Search over strain along [11-20] under uniaxial stress for a set transverse strain of Sb2TeSe2 (R-3m)

Search for the strain along [11-20] under uniaxial stress that brings the transverse strain of Sb2TeSe2 (R-3m) to 0.52 %, within 0.07 %, using HSE06+D3 calculations in VASP 6.6.1. We are restricted to -2, -1, +1 and +2 %. Any other setting cannot be run.

First run at -1 %: 0.33 %. -2 % next, because the value is too low and a crystal that is stretched in one direction usually shrinks across it. Result: 0.68 %. Search ended without a match. The target (0.52 %) falls between the results for -2 % and -1 %, which are adjacent settings, yet both are outside tolerance. -2 % comes nearest with 0.68 %. Linear interpolation puts the target at roughly -1.5 %.